# The pressure at which LuTaO4 (P-4m2) attains a given maximum zone-centre phonon frequency without LO shift

Calculations with PET-OMat-S in UPET 0.3.1 serve to find the pressure at which the maximum zone-centre phonon frequency without LO shift of LuTaO4 (P-4m2) equals 685 cm⁻¹ within 3 cm⁻¹. No settings other than 0, 3, 6 and 12 GPa were accessible to the calculations.

Starting at 0 GPa, the result is 658 cm⁻¹. The value from the first run, made at an extreme setting, lies below the target. With the search thus confined to one side, 3 GPa follows and gives 671 cm⁻¹. Drawn through the last two runs, a straight line meets the target at about 6.2 GPa. The next run is at 6 GPa, the nearest setting, and gives 684 cm⁻¹. This is close enough to the target, and three runs suffice.